The target was a mean nearest-neighbour distance of 2.461 Å for Al4Ga3As6P (Cm), with a tolerance of 0.002 Å, and the setting to find was the share of Ga replaced by In. All runs used MACE-MPA-0 in MACE. I was limited to runs at 0, 33.3, 66.7 and 100 %, so no intermediate settings were tried.

At 100 %, the first result was 2.488 Å.

The result from the first run, made at an end setting, was too high. Because no setting existed past that end, the search could only continue in one direction, and 33.3 % gave 2.462 Å.

With that run inside the tolerance, the search was complete after two runs.